Which of the 10 crystals that contain aluminium has a density of 6.435 g/cm³, give or take 0.200 g/cm³? I checked one candidate at a time with LDA calculations in Quantum ESPRESSO 7.5.

The table gives the mean atomic mass, known beforehand, for each candidate.

<table>
<tr><th>candidate</th><th>structure</th><th>mean atomic mass (u)</th></tr>
<tr><td>AlInTe2</td><td>I4/mcm</td><td>99</td></tr>
<tr><td>Al3Pd2</td><td>P-3m1</td><td>59</td></tr>
<tr><td>TiAlCuIr</td><td>F-43m</td><td>83</td></tr>
<tr><td>AlGa2P3</td><td>Imm2</td><td>43</td></tr>
<tr><td>Al2Pt</td><td>antifluorite</td><td>83</td></tr>
<tr><td>Al2InAsN2</td><td>I-4m2</td><td>45</td></tr>
<tr><td>LaScAl4</td><td>F-43m</td><td>49</td></tr>
<tr><td>Al4Sb3As</td><td>P-43m</td><td>69</td></tr>
<tr><td>AlInAg2Te4</td><td>I-4</td><td>108</td></tr>
<tr><td>Be2AlRh3</td><td>P-3m1</td><td>59</td></tr>
</table>

Earlier results for crystals that contain aluminium show that those with a higher mean atomic mass mostly have a higher density as well, so I used that to guide the choice.

1. Starting with TiAlCuIr, I got a density of 10.241 g/cm³.
2. With the result too high, Al2InAsN2 came next because of its lower mean atomic mass (45 u). It gave 4.943 g/cm³.
3. That is too low, so the next candidate needed a higher mean atomic mass: Al3Pd2, with 59 u. It gave 6.338 g/cm³.

Since this is within the tolerance, this crystal is the answer, found after three runs.